# How to find the strain along [001] under uniaxial stress that gives Nb2AsP (Cm) a wanted density

We want to find the strain along [001] under uniaxial stress at which Nb2AsP (Cm) has a density of 7.198 g/cm³, allowing 0.006 g/cm³ either way. Each run is a calculation with r2SCAN in VASP 6.6.1. Runs are available at -1.5, 0, +1.5 and +3 % and at no other settings.

We start at 0 % and get 7.235 g/cm³. The result is too high, and stretching a crystal usually lowers its density. Following that, we choose +3 % for the next run and obtain 7.159 g/cm³.

A straight line through the last two runs reaches the target at about +1.5 %. The nearest available setting is +1.5 %, which gives 7.196 g/cm³. This result is close enough to the target, so the search stops after three runs.